The question is which share of S replaced by Te gives MgCdS2 (P3m1) a volume per atom of 33.207 Å³, with a tolerance of 0.500 Å³. PBE calculations in VASP 6.6.1 settle it. The choice is limited to 0, 16.7, 50, 83.3 and 100 %, since calculations are possible at these settings and at no others.

The first run, at 50 %, gives 29.523 Å³. Since the result is too low and a single run says nothing about direction, 0 % is tried next. The result is 24.555 Å³.

By a straight line through the last two runs, the target lies at about 87 %. Taking the nearest setting, 83.3 %, the result is 33.204 Å³. This is within the tolerance. The search is complete after three runs.